## Matching a target mean nearest-neighbour distance across crystals of three elements

Among 13 crystals of three elements, we look for one with a mean nearest-neighbour distance of 3.132 Å within 0.030 Å. vdW-DF-C09 calculations in SIESTA 5.4.2 handle one candidate after the other. Each candidate comes with a known mean atomic mass, listed below.

| candidate | mean atomic mass (u) |
|---|---|
| MgZnO2 (P3m1) | 30.4 |
| LiZnP (half-Heusler) | 34.4 |
| B2SbN (P-6m2) | 39.3 |
| Co5CuTe8 (F-43m) | 98.5 |
| TiNF (half-Heusler) | 27.0 |
| RuSO (Cmmm) | 49.7 |
| B2PN (Pmm2) | 16.7 |
| ZrTiC2 (Pmmn) | 40.8 |
| Mg3TeSe2 (I-4m2) | 59.7 |
| W4Te5S3 (Cm) | 122.5 |
| VCrS4 (P-6m2) | 38.5 |
| Sr3SbAs (Pm-3m) | 91.9 |
| Mg2CdCl6 (P-31m) | 41.5 |

This trend holds for crystals of three elements in earlier results: as the mean atomic mass gets higher, the mean nearest-neighbour distance mostly gets larger. It guides which candidate comes next. We start with Mg2CdCl6, whose mean nearest-neighbour distance comes out as 2.537 Å. Too low, so we choose Sr3SbAs, whose mean atomic mass is higher at 91.9 u. Its result is 3.116 Å. With this result inside the tolerance, the search is complete.